The task: among 8 cadmium-doped crystals that contain fluorine, find one with a maximum gap near the Fermi level of 4.784 eV, within 0.100 eV. Each candidate takes a PBEsol calculation in the unnamed code, run one after another. Earlier calculations give the distance to the site's neighbours of each candidate:

| candidate | crystal structure | defect | mean distance to neighbours (Å) |
|---|---|---|---|
| GaInF6 | R-3 | Cd-doped, cell of 32 atoms | 2.149 |
| Ba3In2O5F2 | I4/mmm | Cd-doped, cell of 24 atoms | 2.140 |
| Ag3SO4F | P-43m | Cd-doped, cell of 36 atoms | 2.319 |
| CaF2 | fluorite | Cd-doped, cell of 48 atoms | 2.342 |
| PaNa3F8 | I4/mmm | Cd-doped, cell of 24 atoms | 2.332 |
| LiAuF6 | R-3 | Cd-doped, cell of 32 atoms | 2.061 |
| MgInAg2F7 | Imma | Cd-doped, cell of 44 atoms | 2.238 |
| NaLi4F5 | I4/mmm | Cd-doped, cell of 50 atoms | 2.365 |

Earlier results show a rule for cadmium-doped crystals that contain fluorine: if the distance to the site's neighbours is larger, the maximum gap near the Fermi level is mostly larger too. The choice follows this rule.

We start with Cd-doped Ba3In2O5F2. Its maximum gap near the Fermi level comes out as 1.512 eV. That is too low, so the next crystal should have a larger distance to the site's neighbours: Cd-doped PaNa3F8, with 2.332 Å. It gives 4.747 eV. This is the crystal we were looking for.